The task is to find the pressure that brings the minimum direct gap of CdF2 (fluorite) to 3.38 eV, within 0.01 eV. Each run is a calculation with PBEsol in VASP 6.6.1. Runs are possible only at the settings 0, 2.5, 5 and 10 GPa.

At 10 GPa, the calculation gives 3.53 eV. The first setting lies at the end of the range. Its value is too high. So the search continues on the one side that is left, with 2.5 GPa. This gives 3.43 eV. We draw a straight line through the last two results. It meets the target near -1.3 GPa. We run at 0 GPa, the closest setting, and get 3.38 eV. This lies within the tolerance, so we are done.